At which biaxial strain in the (0001) plane does the mean nearest-neighbour distance of BaSr2Ti3O9 (P-3m1) reach 2.1472 Å, within 0.0010 Å? Calculations with rigid-ion Morse in LAMMPS 22 Jul 2025 are used to answer this question. Within this study, a crystal can be computed at 0, +0.75, +1.5 and +2.25 % only.

A first calculation at +0.75 % yields 2.1407 Å.
It is well established that stretching a crystal usually moves its atoms apart. As the current result was too low, the setting +1.5 % was the sensible next choice, and it returned 2.1466 Å.
The result falls within the tolerance, which concludes the search.